# SrCaTi2O6 (Cmcm): finding the biaxial strain in the (010) plane that gives a chosen density

For SrCaTi2O6 (Cmcm), the density depends on the biaxial strain in the (010) plane. Runs with PET-MAD-S 1.6 in UPET are used to find where it equals 4.72 g/cm³, within 0.01 g/cm³. The available runs are limited to -2.25, -1.5, -0.75 and 0 %.

Starting at 0 %, we obtain 4.60 g/cm³. The current value is too low. Since stretching a crystal usually lowers its density, the setting should move accordingly. The next run uses -1.5 %. Its value is 4.68 g/cm³. The last two runs define a straight line. It meets the target at roughly -2.25 %, so the next run is at -2.25 %. The value is 4.72 g/cm³. This value is close enough to the target of 4.72 g/cm³. No further run is needed.